# A target maximum zone-centre phonon frequency without LO shift among crystals of four elements

Here the question is which of 11 crystals of four elements has a maximum zone-centre phonon frequency without LO shift of 623.0 cm⁻¹, within 20.0 cm⁻¹. To answer it, I calculate the maximum zone-centre phonon frequency without LO shift with HSE06 in the unnamed code, one crystal at a time.

For each candidate, the mean nearest-neighbour distance is known from earlier calculations and is given here.

\begin{tabular}{lr}
\hline
candidate & mean nearest-neighbour distance (Å) \\
\hline
NaZn2AlTe4 (I-42m) & 2.6822 \\
MnCoAuGe (F-43m) & 2.7190 \\
BaIn2AuGe (I4mm) & 2.8587 \\
Sr2ScBiO6 (R-3) & 2.1652 \\
LuScNb2O8 (I-4m2) & 1.8867 \\
LiAgB2Se4 (I-4) & 2.2069 \\
Al2CuAsTe2 (I-4m2) & 2.5344 \\
Al2Cu2SeS3 (C2) & 2.2962 \\
HfZn2SnO6 (R3) & 2.0344 \\
Ba6SiGeO2 (P4/mmm) & 2.9029 \\
BeCdSi2As4 (I-4) & 2.3559 \\
\hline
\end{tabular}

Earlier results for crystals of four elements show that those with a larger mean nearest-neighbour distance mostly have a lower maximum zone-centre phonon frequency without LO shift. I use this to guide my choice.

First I calculate Sr2ScBiO6, which gives 732.5 cm⁻¹. That is too high, so I turn to a crystal with a larger mean nearest-neighbour distance: Al2Cu2SeS3, whose mean nearest-neighbour distance is 2.2962 Å. It gives 438.4 cm⁻¹. If I draw a straight line through the last two results, the target falls at a mean nearest-neighbour distance of about 2.2140 Å. The closest remaining candidate is LiAgB2Se4, at 2.2069 Å, and it yields 615.3 cm⁻¹. With this crystal I have found the one with 623.0 cm⁻¹, after three runs in all.